# Screening crystals that contain indium for a target elastic constant C13

Goal: find one of 12 crystals that contain indium with an elastic constant C13 of 50.71 GPa, within 3.00 GPa. Candidates are calculated one by one with PBEsol in the unnamed plane-wave code. Below is the volume per atom for each candidate. These values come from earlier calculations.

\begin{tabular}{lrr}
\hline
candidate & structure & volume per atom (Å³) \\
\hline
InNi3Sn2 & P6/mmm & 16.782 \\
Hf2InPt2Sb & I-42d & 20.975 \\
Ga2InAsN2 & P3m1 & 16.215 \\
InAgHg2Te4 & I-42m & 33.743 \\
AlGa2In2N5 & I-4m2 & 12.690 \\
In2Ni & P4/mmm & 19.150 \\
In2Ni3Au & P6/mmm & 16.332 \\
AlGaInAs3 & P6\_3mc & 24.484 \\
InCuPd2 & P3m1 & 15.485 \\
Ga2InAs3 & P6\_3mc & 24.468 \\
AlInP2 & R3m & 22.805 \\
GaInAg2S4 & I-4 & 22.376 \\
\hline
\end{tabular}

Earlier results for crystals that contain indium show that those with a larger volume per atom mostly have a lower elastic constant C13. This guides the choice. The search begins with Ga2InAs3, which gives 30.60 GPa. This is too low. So a crystal with a smaller volume per atom is next: GaInAg2S4, with 22.376 Å³. It gives 59.67 GPa. A linear estimate from the last two results gives a volume per atom of about 23.021 Å³. The closest remaining candidate is AlInP2, at 22.805 Å³. The result is 42.58 GPa. No crystal was found. The volume per atom of the wanted crystal is expected to lie between 22.376 Å³ and 22.805 Å³, given the results and the rule that guided the search. None of the remaining candidates falls there. The nearest value came from AlInP2: 42.58 GPa. The search used three runs in total.